The biaxial strain in the (110) plane is varied until the density of Pt (fcc) comes to 21.53 g/cm³, within 0.01 g/cm³. The runs use PET-OMAD-S in UPET 0.3.1. The search is limited to the settings -0.5, 0, +0.5 and +1 %, since runs are possible there and nowhere else.

The search starts at 0 %. The result is 21.60 g/cm³.

The current result is too high, and stretching a crystal usually lowers its density. The search therefore continues with +0.5 %, which gives 21.53 g/cm³.

That meets the target within the tolerance, so the search finishes with two runs.